The task is to find the biaxial strain in the (100) plane at which Mg2Zn2SeS3 (Amm2) has a band gap of 1.98 eV. A deviation of 0.02 eV is allowed. Each run is a calculation with PBE, done in VASP. Calculations are available only at -2, -1, 0, +1 and +2 %.

Start with -1 %. The calculation returns 2.20 eV. The value is above the target. We do not yet know the direction. A second run at +1 % gives 1.98 eV. The target of 1.98 eV is reached within the tolerance. The search ends after two runs.